The volume per atom of Zn3Cd3SeS5 (Cm) depends on the biaxial strain in the (001) plane, and Stillinger-Weber runs in LAMMPS 22 Jul 2025 are used to find where it reaches 22.93 Å³, within 0.02 Å³. The set of permitted settings is limited to -0.5, 0, +0.5 and +1 %.

The search starts at 0 %, where the result is 22.77 Å³. The result is too low, and because stretching a crystal usually gives it more volume, the search moves to +1 %. This run gives 23.06 Å³. A straight line through the last two runs reaches the target at about +0.55 %. The nearest available setting is +0.5 %, which gives 22.92 Å³. The result matches the target 22.93 Å³ within the tolerance, so no further runs are needed.